Selecting a crystal with a prescribed longitudinal speed of sound from crystals of space group Amm2

The task is to identify which of 9 crystals of space group Amm2 reaches a longitudinal speed of sound of 5.4 km/s within 0.2 km/s. Calculations with PET-OMat-S in UPET treat one candidate at a time.

For each candidate, the volume per atom is known from earlier calculations and is given below.

| candidate | volume per atom (Å³) |
|---|---|
| Zn3GaNi3Pb | 14.615 |
| Al2In2BiP3 | 26.305 |
| Nb2WCN2 | 10.962 |
| Ti3Nb2VN6 | 9.898 |
| Co5Pd | 11.676 |
| HfWSi4 | 15.211 |
| Ge3Pb4C | 29.727 |
| VW2CN2 | 9.931 |
| Zr2TiMoN2 | 14.197 |

Within crystals of space group Amm2, earlier results link a larger volume per atom to a smaller value of longitudinal speed of sound in most cases. The candidates are chosen accordingly.

The search starts with Zn3GaNi3Pb, whose longitudinal speed of sound comes out as 3.7 km/s. Because the result is too low, VW2CN2 is calculated next. Its volume per atom of 9.931 Å³ is smaller, and it yields 7.0 km/s. A straight line through the last two results places the target at a volume per atom of about 12.202 Å³. Of the remaining candidates, Co5Pd comes closest with 11.676 Å³, and it gives 5.5 km/s. This crystal fulfils the condition, which concludes the search.